# A worked example: the density of SiGeSn2 (P3m1) as a function of the pressure

Using PBE in GPAW, we will search for the pressure at which the density of SiGeSn2 (P3m1) comes to 5.15 g/cm³, allowing a deviation of 0.02 g/cm³. In this tutorial, the only settings we can run are 0, 1.5, 3 and 4.5 GPa.

Our first try is at 0 GPa, and it gives 4.87 g/cm³. So far the value is too low. Since pressure raises the density, the next setting should lie on the side this points to, so we try 1.5 GPa. It gives 5.01 g/cm³.

A straight line through the last two runs reaches the target at about 3.0 GPa. The nearest available setting is 3 GPa, which gives 5.14 g/cm³. We are now within the tolerance, which ends the search after three runs.